To find a crystal among 11 crystals that contain selenium whose mean nearest-neighbour distance equals 2.40 Å within 0.03 Å, we calculated the mean nearest-neighbour distance candidate by candidate using PBEsol in VASP.

The mean atomic mass of each candidate is already known and is listed in the following table.

```
candidate     structure  mean atomic mass (u)
Si2Se3S              C2                    54
Cd7Se2S5            R3m                    79
Li4AsP3Se8           Cm                    52
Mg4HgSe4S           R3m                    65
Li2ZnGeSe2S2       Fmm2                    47
CrSeO6           P4/mmm                    28
Pb4TeSe2S        I4/mmm                   143
FeHSe2             Cmcm                    54
LiBiSe2            R-3m                    93
Cd4HgSe2S3          R3m                    90
MgZn4Se2S3          R3m                    54
```

For crystals that contain selenium, a higher mean atomic mass has mostly been found alongside a larger mean nearest-neighbour distance in earlier results, which informed the order in which candidates were examined. The search started with Cd4HgSe2S3, whose mean nearest-neighbour distance comes out as 2.55 Å. This is above the target, so we turned to a crystal with a lower mean atomic mass, namely Cd7Se2S5 (79 u), which gives 2.54 Å. As the value lies above the target, the search continued with Mg4HgSe4S, which has a lower mean atomic mass of 65 u and gives 2.54 Å. The value exceeds the target, and we therefore selected Li4AsP3Se8, whose mean atomic mass of 52 u is lower. Its calculation gives 2.40 Å. Its value matches the target of 2.40 Å within the tolerance, so this is the crystal that was sought.